Question: which of these 11 crystals that contain gold reaches a maximum zone-centre phonon frequency without LO shift of 567.23 cm⁻¹, within 10.00 cm⁻¹? I answer it by calculating candidates one by one with MACE-MPA-0 in MACE 0.3.16. For each candidate I already know the mean nearest-neighbour distance from earlier calculations:

\begin{tabular}{lr}
\hline
candidate & mean nearest-neighbour distance (Å) \\
\hline
InAuS2 (P3m1) & 2.48 \\
Cs2InAuBr6 (I4/mmm) & 2.88 \\
InAuO2 (P6\_3/mmc) & 2.11 \\
TiAu (CsCl type) & 2.83 \\
ZnAu2SiSe2S2 (C2) & 2.31 \\
FeCo2Ni4Au (Pmm2) & 2.52 \\
InAgAuPd (R-3m) & 2.85 \\
FeAuPd6 (P4/mmm) & 2.74 \\
LaNi4Au (P-6m2) & 2.58 \\
InAuO (P4\_222) & 2.14 \\
InAuPdSn (P3m1) & 2.78 \\
\hline
\end{tabular}

Earlier results for crystals that contain gold show that those with a larger mean nearest-neighbour distance mostly have a lower maximum zone-centre phonon frequency without LO shift. I use this to choose the next candidate.

First I calculate InAuS2: 271.36 cm⁻¹.

The result is below the target. Next I try InAuO2, whose mean nearest-neighbour distance is smaller (2.11 Å), and obtain 561.28 cm⁻¹.

With this I have found the crystal for the target of 567.23 cm⁻¹ after two runs.